At which share of Zr replaced by Ti does the mean nearest-neighbour distance of ZrO2 (P4_2/nmc) come to 1.8851 Å, within 0.0040 Å? This was determined from r2SCAN calculations in the unnamed plane-wave code. Only the settings 0, 25, 50, 75 and 100 % are accessible in the present set of runs.

Our initial setting of 50 % gives 1.8952 Å. The value exceeds the target, and with a single run the direction is unknown. At 0 %, a second calculation gives 2.0737 Å.

On the other side, at 100 %, the next calculation gives 1.8845 Å, the previous step having gone the wrong way. This lies within the tolerance, and the search for 1.8851 Å ended after three runs. By interpolation between the calculated points, 1.8851 Å is attained at about 97.2 %.